## Pressure as a route to a target Fermi velocity in TaSe2 (R3m)

To find the pressure that brings the Fermi velocity of TaSe2 (R3m) to 3.13 ×10⁵ m/s within 0.02 ×10⁵ m/s, runs with SCAN in VASP are made at several settings. The crystal structures had been relaxed with r2SCAN+D3(BJ) before these calculations. Runs could be performed at 0, 2, 4, 6 and 8 GPa and at no other settings.

A first calculation at 0 GPa gives 2.74 ×10⁵ m/s. With the first run placed at the extreme end of the range and its result too low, the search could only move in one direction. 4 GPa was therefore tried next, giving 2.97 ×10⁵ m/s. Drawing a straight line through the last two results puts the target near 6.8 GPa, so the next run is at 6 GPa, the closest setting available. It gives 3.07 ×10⁵ m/s. By a linear estimate from the last two runs, the target lies at about 7.2 GPa. At 8 GPa, the nearest setting available, the value is 3.14 ×10⁵ m/s. That result is within the tolerance, and no further runs were needed.